**Finding the biaxial strain in the (001) plane at which Fe3Co2Ni7 (Pmm2) attains a chosen density**

I sought the biaxial strain in the (001) plane at which the density of Fe3Co2Ni7 (Pmm2) reaches 8.930 g/cm³ within 0.010 g/cm³, using PBEsol calculations in VASP. Calculations can be carried out only at the following settings: 0, +1.2, +2.4 and +3.6 %.

My first run used 0 % and gave a value of 9.106 g/cm³. Given that stretching a crystal usually lowers its density, and that the value so far was too high, the appropriate next setting was +1.2 %. At this setting I found 9.015 g/cm³. A straight line through the last two runs reaches the target at about +2.3 %. The nearest available setting is +2.4 %, which gave 8.931 g/cm³. With this value inside the tolerance, I stopped the search after three runs in total.

Below, each of the runs described above appears in the order in which I performed it.

| strain (%) | density (g/cm³) |
|---|---|
| 0 | 9.106 |
| 1.2 | 9.015 |
| 2.4 | 8.931 |